A volume per atom of 11.451 Å³, within 0.005 Å³, was sought for Fe3Ni4Pt (Pmmm) by varying the strain along [100] under uniaxial stress. All runs were performed with PBEsol in VASP. The settings available for the runs are limited to -1, -0.5, 0, +0.5 and +1 %.

At 0 %, the first calculation yielded 11.429 Å³. Because stretching a crystal usually gives it more volume, a value that is too low indicates on which side the next setting should lie. Accordingly, +1 % was tried, with a result of 11.477 Å³. A linear estimate from the last two runs places the target near +0.46 %. The run was made at +0.5 %, the closest setting available, and gave 11.453 Å³. The target is thus reached at +0.5 %, with 11.453 Å³.